Runs with PBEsol in the unnamed plane-wave code are used to pin down the biaxial strain in the (001) plane at which the basal-plane phonon-limited resistivity at 300 K of Sn (I4_1/amd) equals 10.01 μΩ cm, to within 0.30 μΩ cm. We can run at 0, +1.5, +3 and +4.5 % and at no other settings.

We begin at +3 %, which gives 10.66 μΩ cm. That is too high, and one run does not show which way to go, so a second run is made at +1.5 %. It gives 9.20 μΩ cm. Neither +1.5 % nor +3 % is close enough, although 10.01 μΩ cm lies between their results and no setting exists in between. The nearer of the two is +3 %, at 10.66 μΩ cm. A linear estimate gives roughly +2.3 % for the target.